## Which of the films that contain silicon has the ionisation energy I am after

Question for this entry: which of the 10 films that contain silicon reaches an ionisation energy of 5.05 eV (within 0.10 eV)? Each candidate gets its own PBE+D3 calculation in VASP. The structures are not relaxed at this level. I took them from a PBE relaxation done beforehand.

I collected the band gap of the candidates from earlier calculations:

<table>
<tr><th>candidate</th><th>crystal structure</th><th>film</th><th>band gap (eV)</th></tr>
<tr><td>Si3C(11-20)</td><td>R3m</td><td>3.4 Å</td><td>0.785</td></tr>
<tr><td>Si3SnC4(11-20)</td><td>P3m1</td><td>8.1 Å</td><td>0.286</td></tr>
<tr><td>SiGeN2O(010)</td><td>Cm</td><td>7.5 Å</td><td>1.528</td></tr>
<tr><td>Si3N4(0001)</td><td>P6_3/m</td><td>7.3 Å</td><td>1.846</td></tr>
<tr><td>SiGeSn2(001)</td><td>C2/m</td><td>15.0 Å, H-capped</td><td>0.228</td></tr>
<tr><td>SiCO4(110)</td><td>C222_1</td><td>9.0 Å</td><td>4.703</td></tr>
<tr><td>ZnSiN2(11-20)</td><td>R3m</td><td>9.3 Å</td><td>1.129</td></tr>
<tr><td>SiO2(100)</td><td>P4_12_12</td><td>7.6 Å</td><td>5.457</td></tr>
<tr><td>SiC(10-10)</td><td>P6_3mc</td><td>10.7 Å, H-capped</td><td>2.565</td></tr>
<tr><td>MgSiO3(10-11)</td><td>R-3</td><td>8.0 Å</td><td>3.103</td></tr>
</table>

Among films that contain silicon, a larger band gap has mostly gone with a higher ionisation energy in earlier results, so I let that guide the choice.

The first candidate is SiO2(100), and its ionisation energy comes out as 8.01 eV. Above target. Next candidate: SiGeN2O(010), band gap 1.528 eV, which is smaller. It gives 6.44 eV. To bring the value down I chose SiGeSn2(001), whose band gap of 0.228 eV is smaller. Its result is 4.42 eV. Linear estimate: band gap about 0.633 eV. Nearest remaining: Si3C(11-20), 0.785 eV. Result: 5.02 eV. Good enough: this crystal meets the target, and it took four runs.